Goal: the pressure at which the mean nearest-neighbour distance of Pd3Pt2Ge2Sn3 (P3m1) reaches 2.585 Å, within 0.001 Å. Calculations with PBEsol in GPAW 26.7.0 answer this. At present, runs can be done only at 0, 2, 4 and 6 GPa.

The first run, at 0 GPa, gives 2.595 Å.

It is known that pressure usually brings the atoms closer together. With the value too high, the next setting is 2 GPa, and it gives 2.585 Å. This is within tolerance of the target, so the search ends.